Worked exercise: from a list of 11 crystals of space group R-3 that contain tin, identify one with a shear modulus of 32.40 GPa, give or take 2.00 GPa. The calculations use PET-OMat-S in UPET 0.3.1 and are done one by one.

The following table lists the mean nearest-neighbour distance of the candidates, as found in earlier calculations.

| candidate | mean nearest-neighbour distance (Å) |
|---|---|
| NiCu5Sn6 | 2.59 |
| ZnSnO3 | 2.06 |
| Cu2WSnO6 | 1.99 |
| NiAu5Sn6 | 2.73 |
| Ni5AuSn6 | 2.58 |
| Na2WSnO6 | 2.04 |
| FeCu5Sn6 | 2.58 |
| Ag2WSnO6 | 2.06 |
| MgSnO3 | 2.06 |
| MgSnSe3 | 2.69 |
| Cu5AgSn6 | 2.64 |

In earlier results for crystals of space group R-3 that contain tin, those with a larger mean nearest-neighbour distance have mostly had a lower shear modulus, so we choose candidates with this in mind. The search opens with Na2WSnO6, which gives 63.59 GPa. That is too high, so we turn to a crystal with a larger mean nearest-neighbour distance: Ni5AuSn6, whose mean nearest-neighbour distance is 2.58 Å. It gives 34.65 GPa. A straight line through the last two results puts the target at a mean nearest-neighbour distance of about 2.62 Å. Of the candidates left, Cu5AgSn6 (2.64 Å) comes nearest, and it gives 23.98 GPa. From a linear estimate, a mean nearest-neighbour distance of about 2.59 Å should hit the target. Of the remaining crystals, NiCu5Sn6 is closest at 2.59 Å, and its result is 31.07 GPa. With this result we have found the crystal sought, and the search ends.